The aim was a density of 19.20 g/cm³ for Pt6WMo2 (C2/m), within 0.01 g/cm³, by adjusting the strain along [001] under uniaxial stress. All runs were PBEsol calculations in SIESTA. Bear in mind that the only settings available for runs are -2.4, -1.6, -0.8 and 0 %.

I started at 0 %, which gave 19.13 g/cm³.

So far the value had come out too low. As stretching a crystal usually lowers its density, the sensible next step was -0.8 %, and that run gave 19.20 g/cm³. That falls within the tolerance, so no further runs were needed.